**Tuning the biaxial strain in the (001) plane to reach a chosen in-plane stress in CeYCo4Si4 (C2/m)**

Here is the question. At which biaxial strain in the (001) plane does the in-plane stress of CeYCo4Si4 (C2/m) reach −2.934 GPa, within 0.600 GPa? We answer it with LDA calculations in GPAW 26.7.0. The catch is that runs exist for -2, -1, +1 and +2 % and for nothing in between.

Start with −2 %. The value comes out at −6.562 GPa. The value came out too low. What we know is that more stretching needs more tensile stress. So −1 % is the sensible next step. It gives −3.162 GPa. That result falls inside the tolerance. The search ends here, with two runs in total.